Which of 13 crystals that contain gallium has a volume per atom of 19.61 Å³, within 0.80 Å³? The volume per atom is calculated for one candidate at a time, with r2SCAN+D3(BJ)-ATM in the unnamed plane-wave code.

Known values of the mean atomic mass for the candidates are given in the following table.

```
candidate         structure  mean atomic mass (u)
Ga2InP3              P6_3mc                 57.86
Ga4SbAs2P              Amm2                 72.68
Al2GaIn2N5              R3m                 42.34
Sc3Al3Ga3In2BN12         P3                 34.73
SrGa2                P6/mmm                 75.69
GaAuF4                 Cmmm                 57.11
GaB5AsN5                 P1                 22.39
GaAsTeSe2               R3m                 86.04
GaIn3As3P              Amm2                 83.74
Ga2O3                   R3m                 37.49
GaInGe2Te6             P312                109.54
GaTe               P6_3/mmc                 98.66
Li3Al2GaO6             C2/m                 20.04
```

A trend known from earlier results for crystals that contain gallium was used: a higher mean atomic mass mostly goes with a larger volume per atom.

The search begins with Li3Al2GaO6, which gives 8.19 Å³.

The last value lies below the target. Moving to a higher mean atomic mass, Ga2InP3 (57.86 u) is calculated, and 21.80 Å³ is obtained.

A straight line through the last two results puts the target at a mean atomic mass of about 51.77 u. Of the remaining candidates, GaAuF4 comes closest with 57.11 u, and it gives 14.65 Å³.

The search was stopped after three runs. A mean atomic mass between 57.11 u and 57.86 u is expected for the wanted crystal, as inferred from the results collected and from the rule followed in the search. None of the candidates left untried lies in that interval. Of the crystals computed, Ga2InP3 came closest, with 21.80 Å³.